The effective hole mass of HfGeO4 (P-42_1m) depends on the biaxial strain in the (001) plane, and PBEsol runs in Quantum ESPRESSO 7.5 are used to find where it reaches 1.875 mₑ, within 0.006 mₑ. Only the settings -1.2, 0, +1.2 and +2.4 % are supported for runs.

Starting at 0 %, the run returns 1.887 mₑ.

Too high, but a single run cannot show which way to move. The second run, at −1.2 %, yields 1.871 mₑ.

This is within the tolerance of the target, and the search ends after two runs.